Let's find which of 12 crystals of three elements reaches a formation energy of -0.4543 eV/atom, within 0.0900 eV/atom. The formation energy of each candidate comes from PW91 in SIESTA, one at a time.

We start with the mean atomic mass, which is known for all of them.

| candidate | structure | mean atomic mass (u) |
|---|---|---|
| Al3As2N | I-4m2 | 40.80 |
| KSrI3 | P4/mbm | 101.48 |
| NbW2O8 | Cmmm | 53.51 |
| Al2NiCu | P4/mmm | 44.05 |
| BaSn2P2 | I4/mmm | 87.34 |
| Cu2PtW | P4/mmm | 126.50 |
| Be4CdS5 | R3m | 30.88 |
| ZrRuN2 | P-6m2 | 55.08 |
| LaScO3 | cubic perovskite | 46.37 |
| PtWMo2 | P4/mmm | 142.71 |
| CoAuSi2 | Pmn2_1 | 78.02 |
| ZnPdP4 | Pc | 49.28 |

The choice is guided by earlier results for crystals of three elements, in which a higher mean atomic mass mostly came with a higher formation energy.

1. Let's begin with ZnPdP4. Its formation energy is -0.2140 eV/atom.
2. Too high. We go to a lower mean atomic mass and take Al3As2N, whose mean atomic mass is 40.80 u. That gives -0.5869 eV/atom.
3. Using a straight line through the two latest results, we'd want a mean atomic mass of about 43.82 u. Among those left, Al2NiCu is nearest at 44.05 u, and its result is -0.4543 eV/atom.

So this crystal is the match, and the search ends after three runs.